### Search for a given maximum zone-centre phonon frequency without LO shift among crystals of space group R-3m

The aim is to identify, among 11 crystals of space group R-3m, a crystal whose maximum zone-centre phonon frequency without LO shift is 2124 cm⁻¹ within 20 cm⁻¹. Calculations with PBE in VASP are performed on one candidate at a time.

Earlier calculations provide the volume per atom of each candidate, as listed in the following table.

| candidate | volume per atom (Å³) |
|---|---|
| MgCN2 | 11.2 |
| Cs2ClF | 35.7 |
| NaYbSe2 | 25.2 |
| KNaF2 | 16.2 |
| Pb2TeSe | 32.4 |
| HgSnSe2 | 25.9 |
| NaYbS2 | 22.1 |
| Al2AsP | 17.5 |
| LaCuO2 | 18.4 |
| NaYbTe2 | 31.3 |
| RbLi6BiO6 | 11.2 |

The choice of candidates rests on earlier findings for crystals of space group R-3m, according to which their volumes per atom and maximum zone-centre phonon frequencies without LO shift mostly vary in opposite directions. The first calculation concerns HgSnSe2 and yields a maximum zone-centre phonon frequency without LO shift of 127 cm⁻¹. Because this value is below the target, the next calculation concerns MgCN2, whose volume per atom is smaller, at 11.2 Å³. It returns 2120 cm⁻¹. This crystal thus satisfies the condition of the search, which ends here.